Which of 11 crystals that contain tin has a mean nearest-neighbour distance of 2.31 Å, to within 0.03 Å? Each candidate is calculated in turn with PET-MAD-S 1.6 in UPET. The mean atomic mass of each candidate is already known and is listed below.

```
candidate            mean atomic mass (u)
Si2Sn (Cm)                          58.29
Cu2ZnSnS4 (I-4)                     54.93
SiGe2SnO8 (Immm)                    35.00
SiSnPb (Pm)                        118.00
Ti5SnN6 (C2/m)                      36.84
Si5Sn3 (R3m)                        62.07
Ge2SnS3 (P-3m1)                     60.02
SnBi2Te2S2 (I-4m2)                 122.28
TiSi8SnC10 (R3m)                    25.57
CdAg2SnSe2S2 (Ama2)                 83.62
Si3GeSnC3 (Pmm2)                    38.95
```

Among crystals that contain tin, a higher mean atomic mass has mostly gone with a larger mean nearest-neighbour distance in earlier results. The search uses this to pick the next candidate.

Si3GeSnC3 is tried first and gives 2.01 Å.

Since this lies below the target, the next candidate is Si5Sn3, with a higher mean atomic mass of 62.07 u. It gives 2.45 Å.

On a linear estimate, the target corresponds to a mean atomic mass near 54.71 u. Among the remaining crystals Cu2ZnSnS4 is closest, at 54.93 u, and its result is 2.32 Å.

With this result the crystal sought has been found, and the search ends.